This section determines the biaxial strain in the (110) plane required for AlGaCdS4 (I-4) to reach a band gap of 2.441 eV within 0.010 eV. All runs were performed in VASP at the PBE level. The crystal structures used here had previously been relaxed with PBEsol. Only the settings -3, -2, -1 and 0 % can be used for the runs.

An initial calculation at -3 % resulted in 2.337 eV.

The first run was made at the extreme end of the available settings, and its result was too low. Only settings on one side therefore remain, and -2 % was taken next. It gave 2.420 eV.

The step was too small. A run further along, at 0 %, resulted in 2.491 eV.

From a straight line through the last two points, the target is expected at approximately -1.4 %, so the nearest available setting, -1 %, was used next, giving 2.470 eV.

Neither -2 % nor -1 % gives a result within the tolerance of the target, although 2.441 eV lies between the two. No further settings are available between them. The best result is 2.420 eV, obtained with -2 %, and the target corresponds to about -1.6 % on a straight line between the two results.

The runs are summarised below in chronological order.

```
strain (%)  band gap (eV)
-3                  2.337
-2                  2.420
0                   2.491
-1                  2.470
```